Among 13 crystals that contain boron, one with a formation energy of 0.3401 eV/atom, within 0.0600 eV/atom, is sought. Candidates are calculated one at a time with PBE+D3(BJ) in VASP. From earlier calculations, the volume per atom of every candidate is already known.

| candidate | structure | volume per atom (Å³) |
|---|---|---|
| AlB7As8 | Fmm2 | 18.358 |
| AlB2P3 | Amm2 | 17.689 |
| B2PN | Pmm2 | 11.975 |
| B8AsPN6 | Pmm2 | 10.625 |
| ScB2As3 | P-6m2 | 16.298 |
| Al3B3As4P2 | Amm2 | 19.918 |
| AlB2Sb3 | P-6m2 | 21.917 |
| AlB5N6 | P-62m | 9.498 |
| MgB2Cl8 | P-3m1 | 24.529 |
| VSnBC | R3m | 12.352 |
| AlB5P6 | P-6m2 | 16.979 |
| AlB7PN7 | Imm2 | 10.242 |
| InBPN | Cm | 16.058 |

Among crystals that contain boron, a larger volume per atom mostly goes with a higher formation energy, according to earlier results. The choice of candidate follows this. Calculated first, ScB2As3 gives a formation energy of 0.1105 eV/atom. The value falls short, so the next candidate has a larger volume per atom: AlB7As8 (18.358 Å³), giving 0.5147 eV/atom. A straight line through the last two results puts the target at a volume per atom of about 17.468 Å³. Of those left, AlB2P3 comes nearest (17.689 Å³), and it gives 0.3346 eV/atom. AlB2P3 meets the target with 0.3346 eV/atom, after three runs.